The search is for a crystal among 10 films with (001) faces that contain palladium whose net spin moment per atom is 1.32 μB, within 0.02 μB. Candidates are calculated one at a time with PBE in FLEUR. The structures entering these calculations are those obtained earlier by relaxation with PBEsol.

The table below lists the density of states near the Fermi level of each candidate, taken from calculations made earlier.

| candidate | film | DOS within 0.2 eV of the Fermi level (states/eV per atom) |
|---|---|---|
| Co2Pd3(001) | 10 Å, Co at the surface | 1.20 |
| Mn2Co4Pd3(001) | 12 Å, Mn at the surface | 0.90 |
| Co2Pd(001) | 12 Å, Co at the surface | 1.09 |
| CoPd(001) | 9 Å, Pd at the surface | 1.23 |
| Co2PdPt(001) | 9 Å, Pt at the surface | 1.13 |
| Co4Ni2Pd3(001) | 12 Å, Ni at the surface | 1.38 |
| Fe2Co4Pd3(001) | 12 Å, Fe at the surface | 1.23 |
| Ni4Pd2Pt3(001) | 12 Å, Pd at the surface | 1.53 |
| Co2PdRh(001) | 9 Å, Rh at the surface | 1.22 |
| Co2PdIr(001) | 9 Å, Ir at the surface | 1.37 |

For films with (001) faces that contain palladium, previous results indicate that the net spin moment per atom is mostly smaller where the density of states near the Fermi level is higher. The search uses this to select candidates. The calculation for the first candidate, Co4Ni2Pd3(001), yields 1.06 μB. The result is too low. The next candidate therefore has a lower density of states near the Fermi level: CoPd(001), at 1.23 states/eV per atom, which gives 1.13 μB. Too low a result calls for a lower density of states near the Fermi level. The choice falls on Co2PdPt(001), whose density of states near the Fermi level is 1.13 states/eV per atom, and it gives 1.16 μB. This is too low, so a crystal with a lower density of states near the Fermi level comes next: Co2Pd(001), with a density of states near the Fermi level of 1.09 states/eV per atom. It gives 1.32 μB. With this result the search is complete after four runs, and this crystal is the one sought.